**Selecting among crystals that contain selenium by mean nearest-neighbour distance**

Using SevenNet-0 in SevenNet, the mean nearest-neighbour distance was computed candidate by candidate to find, among 9 crystals that contain selenium, one at 2.6175 Å within 0.0100 Å. The previously known mean atomic mass of the candidates is tabulated below.

```
candidate,mean atomic mass (u)
Cd3Se2S (Imm2),88
Cd5HgTe5Se (Cm),123
CdGeSe2 (P4/mmm),86
AlAgSe2 (P-4m2),73
Zn5TeSe4 (I-4m2),77
HfSnSe4 (R-3m),102
Nb2CdSe6 (P4_2/mnm),86
Al2TeSeS (Cc),59
AlAuSe2 (R3m),95
```

The selection relied on a trend observed earlier for crystals that contain selenium: where the mean atomic mass was higher, the mean nearest-neighbour distance was mostly larger as well.

For Nb2CdSe6, calculated first, the mean nearest-neighbour distance came out as 2.5743 Å. As the result was too low, Cd3Se2S followed, with a higher mean atomic mass of 88 u. It gave 2.6130 Å. This crystal was accordingly the one sought, and no further candidates were examined after two runs.